**Selection of a crystal with a given volume per atom from crystals of space group P6_3mc**

Target: volume per atom of 28.39 Å³, tolerance 0.80 Å³. Candidates: 9 crystals of space group P6_3mc. Method: PBEsol. Program: VASP. Calculations are made one candidate at a time.

Known values of mean atomic mass for all candidates:

```
candidate  mean atomic mass (u)
PtS2                       86.4
ZnO                        40.7
AlN                        20.5
LiH                         4.0
SiC                        20.0
KBr                        59.5
CdSe                       95.7
GaN                        41.9
BN                         12.4
```

In earlier results for crystals of space group P6_3mc, crystals with a higher mean atomic mass mostly also had a larger volume per atom, and this is used to direct the search.

1. Candidate 1: PtS2. Calculated volume per atom: 19.22 Å³.
2. The value is too low. CdSe, with its higher mean atomic mass of 95.7 u, is calculated next and yields 28.28 Å³.

This crystal meets the criterion, which concludes the search.